Which of 8 crystals of space group I-42m that contain sulfur has a band gap of 2.504 eV, within 0.040 eV? The band gap is calculated for one candidate at a time with GLLB-SC in GPAW. The crystal structures were relaxed beforehand with a different method, PBEsol.

The following table shows each candidate with its known mean atomic mass.

```
candidate  mean atomic mass (u)
Hf3TiS8                   69.98
KAg2PS4                   51.76
TiCu4S4                   47.81
ZrHf3S8                   73.60
Hf3SnS8                   75.89
Cd4TeSeS2                 90.04
ZrZnCu2S4                 51.49
ZnAg2SnS4                 66.01
```

For crystals of space group I-42m that contain sulfur, earlier results give a useful rule: when the mean atomic mass is higher, the band gap is mostly smaller. The choice below follows this rule.

We start with Cd4TeSeS2, which gives 1.599 eV. The value is short of the target, so a crystal with a lower mean atomic mass comes next. For ZnAg2SnS4, with 66.01 u, the result is 1.089 eV. The result for ZnAg2SnS4 moved away from the target, against the rule of thumb. So the mean atomic mass does not decide everything. The search continues. To raise the result, we choose a lower mean atomic mass. The candidate TiCu4S4 (47.81 u) gives 2.510 eV. The result lies within the tolerance around the target, which makes this crystal the answer to the search.